Finding the strain along [1-100] under uniaxial stress that gives AlGaO3 (R3c) the band gap we want

We want the strain along [1-100] under uniaxial stress at which the band gap of AlGaO3 (R3c) reaches 3.897 eV, within 0.004 eV, and we find it with PBEsol calculations in VASP 6.6.1. Here the calculations cover -1, -0.5, 0, +0.5 and +1 % and no other settings.

We begin with +0.5 %, which gives 3.868 eV. That is too low, and one run doesn't tell us which way to go, so we try +1 % next, which gives 3.837 eV. A straight line through our last two results says about +0.03 %. We pick 0 %, the setting nearest to it, and get 3.899 eV. We are within the tolerance now, so we can stop. In total it takes three runs.